Tuning the density of states near the Fermi level of V (bcc) through the pressure

At which pressure does the density of states near the Fermi level of V (bcc) reach 1.668 states/eV per atom, within 0.006 states/eV per atom? We answer this with calculations using PBEsol in the unnamed code. The calculations can be done only at 0, 4, 8, 12 and 16 GPa.

A first run at 0 GPa gives 1.708 states/eV per atom. The first run used the setting at one end of the range, and its result was too high. Only settings on one side of it are left. The next run uses 8 GPa. It gives 1.638 states/eV per atom. The last two runs give a linear estimate of about 4.6 GPa. The nearest available setting is 4 GPa. There we get 1.671 states/eV per atom. The tolerance is met. The search took three runs in total.

All runs just described are gathered in the table below. Read it from top to bottom to follow the order of the work.

```
pressure (GPa)	DOS within 0.2 eV of the Fermi level (states/eV per atom)
0	1.708
8	1.638
4	1.671
```